The question is: what pressure brings the volume per atom of GeSe (rock salt) to 21.107 Å³, to within 0.060 Å³? The calculations use PBEsol in GPAW 26.7.0. Runs can be done at 0, 1, 2 and 4 GPa, and at no other setting.

At 0 GPa, the first run gives 21.407 Å³.

The next run uses 1 GPa and gives 21.102 Å³. This choice follows from two facts: the value so far is too high, and pressure lowers the volume per atom. This meets the target: at 1 GPa, the result is 21.102 Å³.